## Finding the biaxial strain in the (0001) plane at which C (P6_3/mmc) reaches a target volume per atom

Goal: find the biaxial strain in the (0001) plane that gives C (P6_3/mmc) a volume per atom of 8.540 Å³, to within 0.020 Å³. Method: GFN1-xTB in tblite. The available settings are -2.4, -1.6, -0.8 and 0 %. No other values can be run.

The search begins at -1.6 %, where the value is 8.314 Å³.

The current result is too low. We know that stretching a crystal usually gives it more volume. So we move to -0.8 %. The result there is 8.434 Å³.

A straight line through the last two runs reaches the target at about -0.09 %. The nearest available setting is 0 %. It gives 8.554 Å³.

This is within the tolerance. The search ends after three runs.

All runs so far are collected in the table below, in order.

```
strain (%)	volume per atom (Å³)
-1.6	8.314
-0.8	8.434
0	8.554
```